# How I picked one of the crystals that contain rhodium for its formation energy

Which of 13 crystals that contain rhodium has a formation energy of −0.3327 eV/atom, within 0.0500 eV/atom? I worked through them one at a time with r2SCAN calculations in the unnamed plane-wave code.

These are the candidates and their mean atomic mass, which I already had.

| candidate | mean atomic mass (u) |
|---|---|
| AlRh2W (P4/mmm) | 104 |
| Al6NiRh3IrRu (Fmmm) | 69 |
| Sr4NbRhO8 (C2/m) | 48 |
| TaCu5RhMo (Cm) | 87 |
| HfRhP (half-Heusler) | 104 |
| Al4CuRh5 (P4/mmm) | 69 |
| Al2RhRu (P4/mmm) | 64 |
| MnZnNiRh (Pmmm) | 70 |
| Rh2Ir (Immm) | 133 |
| RhRu (WC type) | 102 |
| In6Rh (P4/mmm) | 113 |
| AgRh2Ru (P3m1) | 104 |
| PtRhMo2 (Pmm2) | 122 |

Earlier results for crystals that contain rhodium suggest that the formation energy is mostly higher when the mean atomic mass is higher. That guided my choice.

1. First I calculated TaCu5RhMo and got 0.1364 eV/atom.
2. This is too high, so a crystal with a lower mean atomic mass is next: MnZnNiRh, with 70 u. It gives −0.3618 eV/atom.

This is the one, and the search ends here.